At which biaxial strain in the (010) plane does the density of SrTiAl2O6 (Imm2) come to 4.612 g/cm³, within 0.010 g/cm³? We find out with rigid-ion Morse in LAMMPS 22 Jul 2025. We can run the calculation only at -3, -2, -1 and 0 %.

Run one uses 0 % and yields 4.537 g/cm³. Here stretching a crystal usually lowers its density. Our result is too low, so -2 % is the sensible next step. It yields 4.635 g/cm³. The target falls between the runs at -2 % and 0 %. We test -1 % in between. The result is 4.587 g/cm³. The search ends without a match. Results for -2 % and -1 % bracket the target of 4.612 g/cm³, but both miss the tolerance. We report -2 % as the closest, at 4.635 g/cm³. Linear interpolation puts the target near -1.5 %.